The question is which share of Hg replaced by Zn brings the density of KHgSb (P-6m2) to 5.18 g/cm³, within 0.10 g/cm³. Runs with PBE in VASP are used to find it. Each calculation must use one of the settings 0, 33.3, 66.7 and 100 %. Settings outside this list are not available.

The search begins at 100 %, which gives 3.83 g/cm³. The first run was made at an extreme setting. Its result was too low. This left only the settings on one side as candidates. The next choice was 33.3 %, which gave 4.91 g/cm³. The target has not yet been reached in this direction. Continuing to 0 % gives 5.40 g/cm³. The settings 0 % and 33.3 % are adjacent in the available range. The target, 5.18 g/cm³, falls between their results. Neither result is within the tolerance, so no setting meets the target. The nearest result comes from 0 % and is 5.40 g/cm³. Linear interpolation between the two places the target at about 15 %.